We have 10 crystals of space group Pmc2_1 that contain germanium, and we want to find one with a formation energy of -0.465 eV/atom, within 0.007 eV/atom. The formation energy is calculated with PBEsol in the unnamed plane-wave code, one candidate at a time. Here are the candidates together with their volumes per atom, taken from earlier calculations.

| candidate | volume per atom (Å³) |
|---|---|
| Pd2SiGe | 15.19 |
| PdIrGe2 | 15.60 |
| Pt2SiGe | 15.56 |
| Th2SiGe | 24.19 |
| CoNiSiGe | 12.26 |
| Ni2SiGe | 12.46 |
| NiPdGe2 | 14.45 |
| CoNiGe2 | 12.91 |
| PtIrSiGe | 15.11 |
| NiPtGe2 | 14.63 |

When we choose among the candidates, a pattern from earlier results helps. In crystals of space group Pmc2_1 that contain germanium, those with a larger volume per atom mostly have a lower formation energy. Our first choice is PtIrSiGe, and the calculation gives -0.604 eV/atom. Too low, so next comes CoNiSiGe with a smaller volume per atom of 12.26 Å³, giving -0.459 eV/atom. This matches the target of -0.465 eV/atom, so this crystal is the one we were looking for. The search took two runs.